**Matching a wanted energy of the first bright exciton across crystals of three elements**

Calculations with HSE06+BSE in VASP, one candidate at a time, look for an energy of the first bright exciton of 2.545 eV within 0.030 eV among 8 crystals of three elements. Geometries come from a relaxation with PBEsol.

Candidates and their known mean atomic mass:

| candidate | mean atomic mass (u) |
|---|---|
| Mg2GeO4 (I-42d) | 26 |
| LiTaO3 (R3c) | 47 |
| HfTiO4 (P2_1/m) | 48 |
| MgTa2O6 (C2/m) | 54 |
| MgNb2O6 (C2/m) | 34 |
| ZrHfO4 (P2_1/m) | 56 |
| MgV2O6 (C2/m) | 25 |
| KTaO3 (R-3) | 54 |

In earlier results for crystals of three elements, mean atomic masses and energies of the first bright exciton mostly rise together: a higher mean atomic mass usually means a higher energy of the first bright exciton. This guides the choice.

Starting with HfTiO4: energy of the first bright exciton 4.123 eV. The value is above the target, so the next candidate has a lower mean atomic mass. This is MgV2O6 (25 u), which gives 2.551 eV. Match found after two runs: this crystal meets 2.545 eV within tolerance.